**Which of the crystals of the Cu3Au type has the wanted density**

Below, 11 crystals of the Cu3Au type are examined one at a time until one has a density within 0.400 g/cm³ of 6.790 g/cm³. Each density is calculated with PBE in VASP. The table below gives the mean atomic mass of every candidate, which is known beforehand.

| candidate | mean atomic mass (u) |
|---|---|
| Ga3O | 56.29 |
| Dy3Br | 141.85 |
| CrMo3 | 84.96 |
| Zn3S | 57.05 |
| CaZr3 | 78.44 |
| HgRe3 | 189.81 |
| ZnSb3 | 107.67 |
| PtSn3 | 137.80 |
| Sc3Fe | 47.68 |
| Hf3Pd | 160.47 |
| Sr3Cl | 74.58 |

We rely on a trend seen in earlier results for crystals of the Cu3Au type. Those with a higher mean atomic mass mostly have a higher density.

The first candidate is Dy3Br, whose density comes out at 8.089 g/cm³.

The value is too high, which points to a lower mean atomic mass. The next choice, PtSn3 at 137.80 u, yields 9.812 g/cm³.

PtSn3 moves the result away from the target, against what its mean atomic mass would suggest. The search continues with this in mind. Since the result exceeds the target, the next choice is ZnSb3, whose mean atomic mass of 107.67 u is lower. It yields 7.003 g/cm³.

That matches the target of 6.790 g/cm³, so this crystal is the one sought.